Tuning the biaxial strain in the (001) plane to reach a chosen in-plane stress for AlGa3In2N6 (Cm)

Task: find the biaxial strain in the (001) plane that gave AlGa3In2N6 (Cm) an in-plane stress of 3.29 GPa, to within 0.80 GPa. The calculations were done with SevenNet-l3i5 in SevenNet 0.13.0. Only -3, -1.5, +1.5 and +3 % were open to calculation, so the answer had to be chosen from among these values.

A first run was made at +3 %. It gave 7.31 GPa. Given a value that was too high, and given that more stretching needs more tensile stress, the search moved to −1.5 %. The calculation returned −4.14 GPa. Drawing a straight line through the last two results, we estimated the target at about +1.4 %. We ran at +1.5 %, the nearest available setting, and obtained 3.81 GPa. This fell within the tolerance, so the search was complete after three runs.

For reference, the runs were tabulated as follows, in the sequence in which they were performed.

```
strain (%)  in-plane stress (GPa)
3                            7.31
−1.5                        −4.14
1.5                          3.81
```